Calculations with HSE06+D3(BJ) in the unnamed plane-wave code are used to find, among 13 crystals that contain arsenic, one whose band gap equals 5.0 eV within 0.1 eV. One candidate is calculated at a time. The geometries used here were obtained from an earlier relaxation with PBE. Listed below is the mean atomic mass of each candidate, which is known beforehand.

| candidate | mean atomic mass (u) |
|---|---|
| Al7Sb3As3P (P1) | 58 |
| AlInAs2 (P-4m2) | 73 |
| Al2In2AsP3 (Fmm2) | 56 |
| Al2Ga3SbAs4 (R3m) | 68 |
| AlInAsP (Pmm2) | 62 |
| Al2GaInAsP3 (Cm) | 51 |
| GaIn2As2P (P3m1) | 80 |
| Ga7Sb3As3P (P1) | 79 |
| Al4SbAs2P (R3m) | 51 |
| Al4SbAs2N (R3m) | 49 |
| Mg4As2O9 (P-3c1) | 26 |
| Ga5As4P (R3m) | 68 |
| Rb6BiAs (P4/mmm) | 100 |

Earlier results for crystals that contain arsenic show that those with a higher mean atomic mass mostly have a smaller band gap. This guides the choice of the next candidate. For Ga5As4P, the first crystal calculated, the band gap is 1.3 eV. Too low, so the search moves to a lower mean atomic mass. Mg4As2O9, with 26 u, gives 4.9 eV. The search therefore ends with this crystal, having required two runs in total.